### Finding a crystal with a set effective electron mass among crystals that contain tin

This search covers 9 crystals that contain tin and looks for an effective electron mass of 0.280 mₑ within 0.020 mₑ, using PBE as implemented in CP2K for one candidate after another.

Before starting, it helps to have the minimum direct gap of each candidate at hand. These values come from earlier calculations:

```
candidate	structure	minimum direct gap (eV)
HfSiSn2O8	C2	3.106
K2SnPbCl6	P4/mmm	1.381
LaTiAlSnO6	F-43m	2.244
Si4GeSnO12	C2	3.635
Sr3HfSn2O9	P4/mmm	1.963
SnC3O8	C2	2.415
ZrHfSn2O8	Pmmm	1.609
SrZrSnPbO6	Pm	2.648
Ba3HfSn2O9	Cmmm	1.981
```

Among crystals that contain tin, a larger minimum direct gap mostly goes with a larger effective electron mass, according to earlier results. This tells us where to look first. The first candidate is SrZrSnPbO6. Its effective electron mass comes out as 0.430 mₑ. Above target, so we go to LaTiAlSnO6, whose minimum direct gap is smaller at 2.244 eV. Result: 1.203 mₑ. This goes against our rule of thumb: LaTiAlSnO6 took us away from the target. So the minimum direct gap is only a rough guide, and the search goes on. To bring the value down we choose a smaller minimum direct gap: K2SnPbCl6 has 1.381 eV and gives 0.239 mₑ. From the two latest results, a straight line gives a minimum direct gap of roughly 1.418 eV. Among those left, ZrHfSn2O8 is nearest with 1.609 eV, and its result is 0.288 mₑ. That meets the target of 0.280 mₑ within the tolerance, and the search stops here.